## Adjusting the pressure to set the density of BaZrAl2O6 (R32)

In this section, the pressure was sought at which the density of BaZrAl2O6 (R32) reached 5.92 g/cm³ to within 0.01 g/cm³. The runs were made with PBEsol in the unnamed code. No settings other than 0, 2, 4 and 6 GPa could be used for the runs.

The first run, at 0 GPa, gave 5.85 g/cm³. Because pressure raises the density, and the value up to this point was too low, 4 GPa was taken as the next setting. It yielded 5.98 g/cm³. By a linear estimate through the last two points, the target lay at about 2.2 GPa. At 2 GPa, the nearest setting that could be used, the result was 5.92 g/cm³. This lay within the tolerance of the target, and the search ended there after three runs.